The aim was to find the strain along [111] under uniaxial stress at which the volume per atom of Si (diamond) reached 20.650 Å³ within 0.020 Å³. This was determined from PBE calculations in VASP. The grid of settings comprised -0.8, 0, +0.8 and +1.6 % only.

Starting at 0 %, we obtained 20.437 Å³. The run so far had given a value that was too low. The next setting, +0.8 %, was taken on the side indicated because stretching a crystal usually gives it more volume. It yielded 20.546 Å³. A straight line through the last two runs reached the target at about +1.56 %. The nearest available setting was +1.6 %, which gave 20.655 Å³. This agreed with the target of 20.650 Å³ within the tolerance, and no more runs were needed after three runs.